Here is a search problem. For Si3SnO8 (Pmmm), at which biaxial strain in the (001) plane does the volume per atom come to 8.66 Å³ within 0.03 Å³? The runs use PBEsol in VASP. Only the settings -2, -1, 0, +1 and +2 % are open to us, so we work with these.

The first run, at +1 %, gives 9.14 Å³. So far the result is too high. Here it helps that stretching a crystal usually gives it more volume. Following that, we move to -1 %, which gives 8.83 Å³. Using a linear estimate through the last two points gives about -2.1 %. The nearest setting is -2 %, and there the value is 8.67 Å³. That is close enough to the target of 8.66 Å³, and we can stop.